Finding the biaxial strain in the (0001) plane that gives LiNbO3 (R-3c) the wanted strain normal to the plane

Here the target is a strain normal to the plane of -1.17 % for LiNbO3 (R-3c), within 0.20 %, and the quantity we vary is the biaxial strain in the (0001) plane. Calculations are done with WC in SIESTA 5.4.2. Keep in mind that calculations are available only at -3, -1.5, +1.5 and +3 %, so the answer has to be one of these settings.

The calculation at +3 % comes out at -1.95 %. So far the result is too low. Recall that a crystal that is stretched in a plane usually gets thinner across it. Following that, we try -1.5 % next and obtain 1.15 %. From the last two runs, a linear estimate gives roughly +1.9 %. The closest available choice is +1.5 %, where we find -1.05 %. That is close enough to the target of -1.17 %, and the search ends after three runs.